I want to find the pressure at which BeAl (WC type) has a lattice parameter c of 3.84 Å, to within 0.01 Å. The runs use rev-vdW-DF2 in VASP. For reference, the settings that can be run are 0, 4, 8, 12 and 16 GPa. Values in between cannot be computed directly.

At 0 GPa the result is 3.97 Å. The value so far is too high. Since pressure usually shortens the lattice parameters, the next run moves to 4 GPa, which gives 3.92 Å. From the last two runs, a linear estimate gives 10.4 GPa. The closest setting available is 12 GPa, and it gives 3.84 Å. With this result inside the tolerance, the search is complete after three runs.